Among 12 sheets that contain tellurium, I looked for one with an ionisation energy of 6.10 eV, within 0.06 eV, calculating the ionisation energy with r2SCAN in VASP 6.6.1 for one candidate at a time. For the structures themselves, I relied on an earlier relaxation with PBE+D3(BJ).

The table below lists the band gap of each candidate, as known from earlier calculations.

| candidate | form | band gap (eV) |
|---|---|---|
| TeO2 | 2 layers | 2.662 |
| PtTe2 | single layer | 0.805 |
| Sc2Te3 | 3 layers | 0.560 |
| BiSb3Te6 | 2 layers | 0.574 |
| MnBiSbTe4 | single layer | 0.788 |
| Bi2TeSe2 | 3 layers | 0.910 |
| CdMoTeO6 | 2 layers | 3.396 |
| BiSb3Te2Se4 | 2 layers | 0.697 |
| Sb2Te3 | 2 layers | 0.503 |
| Ga4TeSe3 | 2 layers | 1.562 |
| Ga4Te2SeS | single layer | 1.779 |
| CrGeTe3 | 2 layers | 0.528 |

To choose the next candidate, I relied on earlier results for sheets that contain tellurium: those with a larger band gap mostly show a higher ionisation energy.

I began with PtTe2, whose ionisation energy came out as 4.90 eV.

As the value was too low, I moved to Ga4Te2SeS, whose band gap of 1.779 eV is larger. It gave 5.77 eV.

To bring the value up, the next crystal needed a larger band gap. I took TeO2, with 2.662 eV, and the result was 6.13 eV.

This crystal is therefore the one sought, found after three runs.